# Mg2SnBr6 (single layer): finding the biaxial strain in its plane that gives a chosen film height

For Mg2SnBr6 (single layer), the aim is a film height of 3.189 Å within 0.020 Å. The biaxial strain in its plane is varied, and each setting is calculated with PBE in VASP 6.6.1. The calculations are restricted to the following settings: -3, -1.5, 0, +1.5 and +3 %.

Starting at 0 %, we obtain 3.279 Å.
The value is above the target. Since one run alone does not indicate the direction, we try +1.5 %, which gives 3.198 Å.
This is within the tolerance of the target, so the search ends here.